**Reaching a target lattice thermal conductivity at 300 K in MoSeS (P6_3mc) by adjusting the biaxial strain in the (0001) plane**

Which biaxial strain in the (0001) plane gives MoSeS (P6_3mc) a lattice thermal conductivity at 300 K of 39.87 W/(m K), within 0.20 W/(m K)? Calculations with rev-vdW-DF2, carried out in VASP 6.6.1, settle this. Runs can be carried out at -1, 0, +1 and +2 %, and at no other setting.

The first setting tried is +1 %. It gives 38.44 W/(m K). The target lies above this value. A second run at 0 % is needed to see which way the value moves. It returns 39.84 W/(m K). With this value the target is reached within the tolerance. The search is complete.